At which pressure does the maximum atomic spin moment of Al8Co3Ni2Cu3 (Pmm2) come to 0.640 μB, within 0.008 μB? This is determined below with r2SCAN in VASP 6.6.1. The calculations were carried out on structures that had already been relaxed with PBEsol. The settings considered here are restricted to 0, 5, 10 and 20 GPa.

The first run, at 0 GPa, yields 0.732 μB.
The first calculation used the setting at one end of the range and gave a value above the target. The search was accordingly restricted to the remaining side, where 5 GPa yielded 0.682 μB.
A straight line through the last two runs reaches the target at about 9.2 GPa. The nearest available setting, 10 GPa, gives 0.637 μB.
This lies within the tolerance, and the search was concluded after three runs.